Target: an elastic constant C12 of 52.07 GPa, within 5.00 GPa, among 12 crystals of two elements. Each candidate is calculated separately with optB86b-vdW in VASP 6.6.1.

The table lists the mean nearest-neighbour distance of each candidate, known from previous calculations.

<table>
<tr><th>candidate</th><th>mean nearest-neighbour distance (Å)</th></tr>
<tr><td>LiZn (Fd-3m)</td><td>2.654</td></tr>
<tr><td>AuSb2 (fluorite)</td><td>2.960</td></tr>
<tr><td>AlN (rock salt)</td><td>2.028</td></tr>
<tr><td>InSb (zinc blende)</td><td>2.848</td></tr>
<tr><td>HfN (rock salt)</td><td>2.258</td></tr>
<tr><td>NiCu2 (fluorite)</td><td>2.356</td></tr>
<tr><td>Rh2As (antifluorite)</td><td>2.472</td></tr>
<tr><td>CoO (rock salt)</td><td>2.092</td></tr>
<tr><td>TaGe (rock salt)</td><td>2.624</td></tr>
<tr><td>MnCo (CsCl type)</td><td>2.447</td></tr>
<tr><td>ThBi (CsCl type)</td><td>3.390</td></tr>
<tr><td>CaPd (CsCl type)</td><td>3.023</td></tr>
</table>

Past results on crystals of two elements point one way. A larger mean nearest-neighbour distance usually comes with a lower elastic constant C12, and that helps decide what to try.

Candidate 1 is MnCo, with an elastic constant C12 of 158.64 GPa. The result is above the target, so the next candidate should have a larger mean nearest-neighbour distance. CaPd has 3.023 Å and comes out at 52.29 GPa. This crystal fits the target of 52.07 GPa. The search ends here.